For V2WO6 (P4_2/mnm) we set out to find the biaxial strain in the (001) plane at which its maximum atomic spin moment reaches 1.351 μB, within 0.003 μB, by calculation with PBEsol in the unnamed plane-wave code. Our runs are restricted to -2.4, -1.6, -0.8 and 0 %, which means any answer must come from among these points.

At −1.6 %, the first calculation returned 1.346 μB. That was lower than wanted, but one run could not show which way to go, so we probed at −0.8 % as well and found 1.323 μB. Since the previous step led away from the target, the next run was placed on the opposite side, at −2.4 %, giving 1.353 μB. Since this is within the tolerance, the search was complete.

The table below lists all runs described so far, in the order in which they were made.

<table>
<tr><th>strain (%)</th><th>max. spin moment of an atom (μB)</th></tr>
<tr><td>−1.6</td><td>1.346</td></tr>
<tr><td>−0.8</td><td>1.323</td></tr>
<tr><td>−2.4</td><td>1.353</td></tr>
</table>